This entry searches 12 crystals that contain titanium for a density of 5.902 g/cm³, allowing a deviation of 0.300 g/cm³. Each candidate is calculated separately with PBEsol in VASP. The candidates, together with their known mean atomic mass, are as follows:

```
candidate      structure  mean atomic mass (u)
TiCrAlC           P6_3mc                    35
Ti2TaNbAl8            Cm                    49
HfTi2NbO8           Cmm2                    41
TiNbV2Si4           Pmm2                    44
TiPt6Si2           P-62m                   142
Y2TiAlO6           Fm-3m                    35
TiAlRu2           P4/mmm                    69
Zr3TiSi4              Pm                    54
Ti6TaWC8            P2/m                    47
TiTaRu2           P4/mmm                   108
TiTa2NbC4           Cmmm                    69
Ti2Ru       antifluorite                    66
```

For crystals that contain titanium, previous results indicate that the density is mostly higher where the mean atomic mass is higher. The choice of the next candidate is based on this trend.

TiAlRu2 is calculated first and gives 8.415 g/cm³.

Since the value is too high, Ti6TaWC8 is calculated next, its mean atomic mass (47 u) being lower. The result is 7.701 g/cm³.

This is too high, so a crystal with a lower mean atomic mass is taken next: Y2TiAlO6, whose mean atomic mass is 35 u. It gives 5.440 g/cm³.

Being too low, this result points to a crystal with a higher mean atomic mass. The choice falls on HfTi2NbO8 (41 u), which yields 6.107 g/cm³.

This crystal therefore meets the requirement, and the search ends.